Which of 10 crystals that contain barium has a volume per atom of 32.641 Å³, within 0.800 Å³? The volume per atom is calculated with PBEsol in GPAW 26.7.0, one candidate at a time.

We already know the mean atomic mass of every candidate. The values are listed here.

```
candidate          structure  mean atomic mass (u)
BaSrTiPbO6                Cm                 57.60
BaPbO3                  Imma                 78.51
BaVO3       cubic perovskite                 47.25
Ba2FePbO6              Fm-3m                 63.37
BaSrGe2O6             P4/mmm                 46.62
BaTl2               P6_3/mmc                182.03
BaMg2Ge2              I4/mmm                 66.24
Ba2Ag2BiSb             P-6m2                136.86
Ba2ZrTiO6               P4mm                 50.97
Ba2P                    R-3m                101.88
```

Among crystals that contain barium, earlier results link a higher mean atomic mass to a larger volume per atom in most cases. This guides the search. The first candidate is Ba2ZrTiO6. Its volume per atom comes out at 13.728 Å³. This is too low. So a crystal with a higher mean atomic mass is next: Ba2Ag2BiSb, with a mean atomic mass of 136.86 u. It gives 31.291 Å³. Too low. The next candidate should have a higher mean atomic mass. BaTl2, at 182.03 u, gives 32.937 Å³. This meets the target of 32.641 Å³, so the search ends here.